Among 13 crystals of space group Amm2, I wanted one with an effective hole mass of 2.149 mₑ, to within 0.080 mₑ. The effective hole mass was calculated with GLLB-SC in GPAW 26.7.0 for one candidate at a time. The crystal structures were relaxed with r2SCAN before these calculations. The band gap of each candidate is already known from earlier calculations, and I list it in the table below.

```
candidate	band gap (eV)
PbZrO3	4.8
PbTiO3	3.4
AlGaIn2AsP3	1.5
HfPbO3	4.8
Al2In2AsP3	2.4
Si22SnC	0.7
SnPbO3	2.9
Ga2In2AsP3	1.3
KYSn2O6	3.6
ZnCd3Te3Se	1.3
RbScHf2O6	6.4
KScHf2O6	6.4
Li5PS4Cl2	4.7
```

Among crystals of space group Amm2, a larger band gap has mostly gone with a larger effective hole mass in earlier results, so I let that guide which candidate to try. For Ga2In2AsP3, the first one I calculated, the effective hole mass is 0.184 mₑ. To bring the value up I chose KScHf2O6, with a larger band gap (6.4 eV). It gives 2.113 mₑ. That is close enough to 2.149 mₑ, so the search ends with this crystal.